The task is to find the pressure at which Ge2TeS (Cm) has a minimum direct gap of 0.31 eV, to within 0.02 eV. The calculations use r2SCAN in VASP. The runs were limited to 0, 2, 4, 6 and 8 GPa, and any answer has to be chosen from among these settings.

Run one is made at 0 GPa. It gives 0.76 eV. The search began at one boundary of the settings, where the value proved too high. Moving to the only side left, it tries 4 GPa and finds 0.45 eV. A straight line through the last two runs reaches the target at about 5.8 GPa. The nearest available setting is 6 GPa, which gives 0.35 eV. Going on in the same direction, the next calculation is at 8 GPa. It gives 0.24 eV. No available setting meets the target. Of the neighbouring settings 6 GPa and 8 GPa, whose results bracket 0.31 eV, neither is close enough, and 6 GPa comes nearest with 0.35 eV. Linear interpolation between them puts the target at about 6.7 GPa.